Which of 13 crystals of three elements has a band gap of 1.132 eV, within 0.100 eV? The band gap is calculated for one candidate at a time with PBE in the unnamed plane-wave code. For each candidate, the mean nearest-neighbour distance from earlier calculations is as follows.

```
candidate         mean nearest-neighbour distance (Å)
SiPN3 (Amm2)                                    1.673
In3Cu2Ag5 (Pm)                                  2.760
TiNbGe2 (Amm2)                                  2.739
Sr3EuSi8 (R32)                                  2.671
LiZnCu2 (P4/mmm)                                2.614
ZrTi3O8 (Cm)                                    1.883
Ga5As2P3 (R3m)                                  2.403
Si3Ge3N8 (Cc)                                   1.766
Cr2MoSi6 (C222)                                 2.482
Al6NiAg3 (P-3m1)                                2.555
HfSi3C4 (P3m1)                                  1.932
SnSeS (R3m)                                     2.654
ScGa5Co (P4/mmm)                                2.576
```

The choice is guided by earlier results for crystals of three elements, in which the band gap is mostly smaller where the mean nearest-neighbour distance is larger.

The first candidate, ScGa5Co, gives a band gap of 0.000 eV.

To raise the result, Ga5As2P3, with a smaller mean nearest-neighbour distance of 2.403 Å, is calculated next: 0.852 eV.

Too low, so the search turns to a smaller mean nearest-neighbour distance, choosing HfSi3C4 (1.932 Å), which gives 1.162 eV.

This crystal is therefore the one sought, and the search ends.